**Density of PbF2 (Pnma) as a function of biaxial strain in the (001) plane**

We seek the biaxial strain in the (001) plane at which PbF2 (Pnma) has a density of 8.42 g/cm³, to within 0.02 g/cm³. The density is calculated with PBEsol using VASP 6.6.1. Consider only 0, +1.2, +2.4 and +3.6 %, since runs at any other setting are not possible here.

The first run, at 0 %, gives 8.64 g/cm³. With the value too high, the next setting is chosen on the side indicated by the fact that stretching a crystal usually lowers its density. This is +1.2 %, and the result is 8.52 g/cm³. From the last two runs, a linear estimate gives +2.2 %. The run at the nearest setting, +2.4 %, yields 8.41 g/cm³. The value is accepted. In total, three runs were made.

All runs are tabulated below in the order performed.

```
strain (%)  density (g/cm³)
0                      8.64
1.2                    8.52
2.4                    8.41
```